At which biaxial strain in the (0001) plane does the mean nearest-neighbour distance of FeCo (WC type) reach 2.4619 Å, within 0.0020 Å? We answer this with calculations using PBE in CP2K. The runs are limited to -1.5, -1, -0.5 and 0 %.

The first setting tried is 0 %. It yields 2.4994 Å. Our value is too high. It is known that stretching a crystal usually moves its atoms apart. This points to -1 % as the next setting. With -1 %, the value is 2.4744 Å.

A straight line through the last two runs reaches the target at about -1.50 %. The nearest available setting is -1.5 %. It gives 2.4619 Å. The result agrees with 2.4619 Å within the tolerance. The search ends after three runs.

Every run from this section appears in the following table. The rows follow the order of the runs.

```
strain (%)  mean nearest-neighbour distance (Å)
0                                        2.4994
-1                                       2.4744
-1.5                                     2.4619
```